Among 10 barium-doped crystals, we look for one with a change in volume per atom of 3.3 % ± 0.2 %. Candidates are calculated one by one with PBE in VASP. From earlier calculations, the candidates have the following distances to the site's neighbours:

```
candidate  crystal structure                      defect  mean distance to neighbours (Å)
K2PH4N                    Pm  Ba-doped, cell of 32 atoms                             3.34
LaYO3                  P-3m1  Ba-doped, cell of 30 atoms                             2.78
Rb2Hf2O5              P4/mmm  Ba-doped, cell of 36 atoms                             3.21
Sr2HfO4                 Pbam  Ba-doped, cell of 28 atoms                             2.70
Sr2LaFeO6                R-3  Ba-doped, cell of 30 atoms                             2.83
K2TiF6                 P-3m1  Ba-doped, cell of 27 atoms                             2.88
CsMgCl3             P6_3/mmc  Ba-doped, cell of 30 atoms                             3.74
Y2TaNbO8                  C2  Ba-doped, cell of 24 atoms                             2.66
LaC2                  I4/mmm  Ba-doped, cell of 24 atoms                             2.94
NaFeO2                  C2/m  Ba-doped, cell of 32 atoms                             2.54
```

Among barium-doped crystals, a larger distance to the site's neighbours has mostly gone with a smaller change in volume per atom in earlier results, and the search uses this.

1. The first calculation, for Ba-doped Y2TaNbO8, gives a change in volume per atom of 7.4 %.
2. Since the value exceeds the target, we pick Ba-doped K2PH4N, with a larger distance to the site's neighbours of 3.34 Å. Its result is 0.3 %.
3. By a linear estimate, the target corresponds to a distance to the site's neighbours of about 3.05 Å. The next candidate is Ba-doped LaC2, nearest at 2.94 Å, which gives 3.3 %.

With this result, the crystal fits the target of 3.3 %, and no further candidates are needed. The search took three runs.